### Searching crystals of space group Cm for a target transverse speed of sound

We look for a transverse speed of sound of 3.51 km/s, within 0.10 km/s, among 15 crystals of space group Cm. One crystal is calculated at a time. The method is PET-MAD-S 1.6, and the program is UPET 0.3.1. The following values of the mean nearest-neighbour distance were calculated earlier. There is one per candidate.

```json
[
  {"candidate": "InCd2SbS4Br2", "mean nearest-neighbour distance (Å)": 2.5904},
  {"candidate": "ZnCd2Te3", "mean nearest-neighbour distance (Å)": 2.7255},
  {"candidate": "TiWCN", "mean nearest-neighbour distance (Å)": 2.1194},
  {"candidate": "Mg3Zn2CdSe3S3", "mean nearest-neighbour distance (Å)": 2.4444},
  {"candidate": "Sc3AlGa3N7", "mean nearest-neighbour distance (Å)": 2.0816},
  {"candidate": "HfSi3Ge2N8", "mean nearest-neighbour distance (Å)": 1.8674},
  {"candidate": "Al6GaAs6N", "mean nearest-neighbour distance (Å)": 2.2956},
  {"candidate": "AlIn4BAs5P", "mean nearest-neighbour distance (Å)": 2.4086},
  {"candidate": "AlGa2P2N", "mean nearest-neighbour distance (Å)": 2.0833},
  {"candidate": "TaW3C2N2", "mean nearest-neighbour distance (Å)": 2.1885},
  {"candidate": "HfMo2N3", "mean nearest-neighbour distance (Å)": 2.1739},
  {"candidate": "HfTa2Nb4N7", "mean nearest-neighbour distance (Å)": 2.1747},
  {"candidate": "Al3GaInSb5", "mean nearest-neighbour distance (Å)": 2.6806},
  {"candidate": "AlGaIn4As6", "mean nearest-neighbour distance (Å)": 2.5570},
  {"candidate": "BaMgBr2F2", "mean nearest-neighbour distance (Å)": 2.3245}
]
```

For crystals of space group Cm, earlier data link mean nearest-neighbour distance and transverse speed of sound in opposite directions. A larger mean nearest-neighbour distance mostly comes with a lower transverse speed of sound. The search follows this link.

1. The search starts with AlGaIn4As6. The result is 2.38 km/s.
2. The result is below the target. The next candidate should have a smaller mean nearest-neighbour distance. That is Al6GaAs6N, at 2.2956 Å, which gives 3.33 km/s.
3. By a straight line through the last two results, the target lies near a mean nearest-neighbour distance of 2.2461 Å. The next candidate is TaW3C2N2, with 2.1885 Å. It gives 3.45 km/s.

The result is within the tolerance of the target. This crystal is the answer, found after three runs.